The question is which of 13 crystals of space group R3m has an effective electron mass of 0.579 mₑ, to within 0.020 mₑ. We answer it with rev-vdW-DF2 calculations in VASP, one candidate at a time.

Earlier calculations report the band gap of all candidates, and the table below summarises these values.

```
candidate,band gap (eV)
GeSnI2Br2,1.73
MoTeSe,0.66
GaSe,0.65
MgPbSe2,1.40
Ga2BiBr,0.55
AlInAsCl,1.16
SiSnP2,0.48
InPO3,0.86
K2TaNbO6,1.95
SrSnI2Br2,1.97
AgBiPCl,0.54
Pb3AsPO8,3.07
ScInH2F2,0.77
```

We rely on earlier results for crystals of space group R3m, in which a larger band gap mostly accompanies a larger effective electron mass, to select among the candidates.

We start with MgPbSe2, whose effective electron mass comes out at 0.330 mₑ. The value falls short of the target, and we choose SrSnI2Br2, whose band gap is larger at 1.97 eV. It gives 0.404 mₑ. This is too low, so we turn to a crystal with a larger band gap: Pb3AsPO8, with 3.07 eV, gives 0.611 mₑ. Search terminated without result. From the results so far and the search rule, the sought crystal should have a band gap between 1.97 eV and 3.07 eV. None of the untried candidates falls in this interval. Closest value obtained: 0.611 mₑ, for Pb3AsPO8.